**Searching crystals that contain molybdenum for a target formation energy**

The task is to find, among 11 crystals that contain molybdenum, a crystal with a formation energy of -0.4621 eV/atom, within 0.0300 eV/atom. Each candidate is calculated in turn with PBE+D3(BJ) in GPAW. Earlier work has given us the volume per atom for all candidates, shown in the following table.

```
candidate            volume per atom (Å³)
NbMoS4 (Cm)                        17.603
NbWMoS6 (Cm)                       17.474
NbWMo2Se8 (P3m1)                   20.035
TaMoTe2Se2 (P-6m2)                 22.312
HfTiMo2Te4S4 (P3m1)                21.762
W3MoTe2Se6 (P3m1)                  20.791
WMo3Se2S6 (P3m1)                   17.854
Mo4Te7S (Pm)                       23.255
NbW2MoS8 (P3m1)                    17.619
Ti2WMoS8 (Pmm2)                    17.672
MoSeS (P3m1)                       18.406
```

Earlier results give us a hint for crystals that contain molybdenum. Those whose volume per atom is larger mostly have a formation energy that is higher, so we pick candidates with that in mind.

For MoSeS, the first candidate, we obtain -0.8431 eV/atom. The value falls short, so we look for a larger volume per atom. HfTiMo2Te4S4 has 21.762 Å³ and gives -0.7776 eV/atom. With the result below the target, the next choice is Mo4Te7S, which has a larger volume per atom of 23.255 Å³. Its result is -0.3047 eV/atom. The last two results, joined by a straight line, call for a volume per atom of about 22.758 Å³. We take TaMoTe2Se2, the nearest remaining match at 22.312 Å³, and get -0.4406 eV/atom. With this result within the tolerance, we have found our crystal after four runs in total.